Which of 12 crystals that contain antimony has a shear modulus of 16.85 GPa, within 0.80 GPa? The shear modulus is calculated with PET-OMat-S+D3(BJ) in UPET 0.3.1 for one candidate at a time. Previously calculated volumes per atom of the candidates are as follows.

| candidate | structure | volume per atom (Å³) |
|---|---|---|
| Al4In8SbAsP10 | Cm | 24.46 |
| Al2InSbAs2 | I-4m2 | 26.68 |
| Bi3SbI12 | R3 | 41.68 |
| Bi2Sb2Te3Se3 | Cm | 30.04 |
| Bi4Sb4Te5SeS6 | Pm | 28.24 |
| AlGa2SbAs2 | P1 | 24.79 |
| Ag2BiSbS4 | C2/m | 21.01 |
| Ga4InSbAs4 | R3m | 25.24 |
| BiSbTeSe2 | P2/m | 29.08 |
| AlGaIn4Sb6 | Cm | 32.94 |
| In4SbAs2P | Amm2 | 29.37 |
| BiSbS2 | P3m1 | 26.03 |

Among crystals that contain antimony, a larger volume per atom mostly goes with a lower shear modulus, according to earlier results. The search uses this. Candidate 1, BiSbTeSe2: shear modulus 18.25 GPa. Too high. Next is Bi2Sb2Te3Se3, with the larger volume per atom of 30.04 Å³, giving 17.21 GPa. This crystal satisfies the search for 16.85 GPa. Total: two runs.